**Finding the pressure at which HfGeO4 (I4_1/a) reaches a wanted lattice parameter c**

For HfGeO4 (I4_1/a), we ask which pressure gives a lattice parameter c of 10.5149 Å, with a tolerance of 0.0200 Å, and answer it with LAK runs in VASP. Runs can be performed at 0, 5, 10 and 20 GPa, but not at any intermediate setting.

At 10 GPa, the first result is 10.4152 Å. The result so far is too low. Since pressure usually shortens the lattice parameters, we move to 0 GPa, which gives 10.6114 Å. Drawing a straight line through the latest two points puts the target near 4.9 GPa. At 5 GPa, the closest setting, the result is 10.5060 Å. This is within the tolerance, so the search ends here after three runs.